The search looks for the biaxial strain in the (0001) plane that brings the volume per atom of HfFe2 (P6_3/mmc) to 14.02 Å³ within 0.04 Å³, using PET-OMat-S calculations in UPET 0.3.1. The available settings are -2, -1, 0, +1 and +2 %. Runs at other settings are not possible.

A first run at +1 % yields 14.13 Å³. So far the value is too high. Given that stretching a crystal usually gives it more volume, -1 % is run next and produces 13.73 Å³.

A straight line through the last two runs reaches the target at about +0.4 %. The nearest available setting, 0 %, gives 13.94 Å³. No setting meets the tolerance. 0 % and +1 % are neighbours whose results bracket 14.02 Å³, and the closer of the two is 0 % at 13.94 Å³. Linear interpolation places the target near +0.4 %.